A search of point defects in crystals that contain oxygen by change in volume per atom

The question is which of 13 point defects in crystals that contain oxygen has a change in volume per atom of 2.022 %, within 0.200 %. I calculated the change in volume per atom for one candidate at a time, with r2SCAN in the unnamed code.

I looked up the distance to the site's neighbours for each candidate in earlier calculations. The table below lists them.

| candidate | crystal structure | defect | mean distance to neighbours (Å) |
|---|---|---|---|
| AlBO3 | R-3c | Sn-doped, cell of 40 atoms | 2.186 |
| Na2O | antifluorite | Mg-doped, cell of 48 atoms | 2.079 |
| MgGaInO4 | R3m | Pb-doped, cell of 28 atoms | 2.325 |
| ScAlGaInO6 | R3 | Pb-doped, cell of 40 atoms | 2.321 |
| Ni2SiO4 | spinel | As-doped, cell of 56 atoms | 1.834 |
| CrIn2TeO8 | Cmmm | Br-doped, cell of 24 atoms | 2.322 |
| ZrHfO4 | I-4m2 | 20% Y | 2.237 |
| In2Ge2O7 | C2/m | Si-doped, cell of 33 atoms | 1.636 |
| NbGa2SbO8 | Cm | Sn-doped, cell of 48 atoms | 2.055 |
| LiNbO3 | R3c | Hf-doped, cell of 40 atoms | 2.094 |
| SrTiO3 | P4/mmm | Cl-doped, +1.5% biaxial strain in the (001) plane, cell of 30 atoms | 2.370 |
| LuYTa2O8 | C2 | 6.25% N | 1.993 |
| InGaZnO4 | R3m | Ir-doped, cell of 28 atoms | 2.043 |

I went by a trend seen in earlier results for point defects in crystals that contain oxygen. Those with a larger distance to the site's neighbours mostly have a larger change in volume per atom.

The search began with Br-doped CrIn2TeO8. That gives 5.498 %. The value is too high. Next came LuYTa2O8 with 6.25% N, with a smaller distance to the site's neighbours of 1.993 Å. That gives 0.732 %. The last two results, on a straight line, reach the target at a distance to the site's neighbours near 2.082 Å. Among the candidates left, Mg-doped Na2O is nearest with 2.079 Å. It comes out at 0.739 %. The result is below the target. I moved to a crystal with a larger distance to the site's neighbours, ZrHfO4 with 20% Y with 2.237 Å. It comes out at 2.084 %. This is the one. The search among the crystals stops here.